Locating the biaxial strain in the (110) plane at which TaNbRu2 (P4mm) reaches a target density

The question here is at which biaxial strain in the (110) plane the density of TaNbRu2 (P4mm) reaches 12.68 g/cm³, within 0.02 g/cm³. We answer it with PBEsol calculations in the unnamed code. Only the settings 0, +1.5, +3 and +4.5 % can be computed, and the search is restricted to these values.

Our starting point is +1.5 %, which gives 12.52 g/cm³.

The result so far is too low, and stretching a crystal usually lowers its density. On that basis the search continues with 0 %, which returns 12.69 g/cm³.

Since this is within the tolerance, we stop here.

For reference, interpolating between runs gives about +0.09 % as the setting for exactly 12.68 g/cm³.